Problem: at which number of layers does the minimum direct gap of GeS (Pnma) reach 1.46 eV, within 0.02 eV? I answer this with LDA calculations in GPAW with local orbitals. Before these calculations, I relaxed the crystal structures with rVV10. Runs are only possible at 1, 2, 3 and 4 layers.

A first run at 2 layers yields 1.58 eV.

Too high. I need a second run to see which way to move, and at 3 layers I obtain 1.47 eV. This is within the tolerance, so the search ends here after two runs.